# Crystals of 5 elements screened by formation energy

Task: among 9 crystals of 5 elements, find one with a formation energy of -1.0191 eV/atom (tolerance 0.0900 eV/atom). Method: PBE, in VASP 6.6.1, one candidate per run. Candidates and their known mean atomic mass:

| candidate | structure | mean atomic mass (u) |
|---|---|---|
| MnCu2SnSe2S2 | P-42_1m | 65.4 |
| Al2In2SbAs2N | Pmm2 | 71.2 |
| Al2Ga3Sb2As2P | Cm | 68.7 |
| Na2BiSbTeS3 | Cm | 75.1 |
| BaLi2MgP2O8 | P-3 | 26.1 |
| AlGaInTe2S2 | Pm | 75.8 |
| Sc2Al2GaInN6 | Cm | 34.4 |
| Al3InSbAs2P | Pmm2 | 62.3 |
| SrZrTiSnO6 | F-43m | 44.1 |

For crystals of 5 elements, earlier results indicate that mean atomic mass and formation energy mostly rise together: a higher mean atomic mass usually means a higher formation energy. The next candidate is picked on this basis.

The first candidate is Na2BiSbTeS3. Its formation energy: -0.6195 eV/atom.

Since the last result is too high, the next candidate has a lower mean atomic mass: Al2Ga3Sb2As2P, at 68.7 u, giving -0.2906 eV/atom.

Result for Al2Ga3Sb2As2P: further from the target, against expectation from mean atomic mass. The search continues nonetheless. Since the last result is too high, the next candidate has a lower mean atomic mass: MnCu2SnSe2S2, at 65.4 u, giving -0.3659 eV/atom.

The last two results, joined by a straight line, place the target near a mean atomic mass of 36.8 u. Sc2Al2GaInN6, with 34.4 u, comes nearest and gives -1.0201 eV/atom.

This crystal is the one sought, and the search ends.